The aim here is to find the share of Cd replaced by Mg at which the formation energy of Cd3Hg2Te3S2 (Cm) comes to -0.30 eV/atom, within 0.02 eV/atom. Each step is an LDA calculation run in Quantum ESPRESSO 7.5. Since calculations could be done at 0, 33.3, 66.7 and 100 % only, the question must be answered among these values.

The first run, at 100 %, gives -0.67 eV/atom. Too low at the outermost setting: the remaining candidates all lie on one side. Moving to 66.7 %, we obtain -0.56 eV/atom.

Moving in the same direction again, to 0 %, gives -0.31 eV/atom. This lies within the tolerance, so -0.30 eV/atom counts as reached after three runs in total.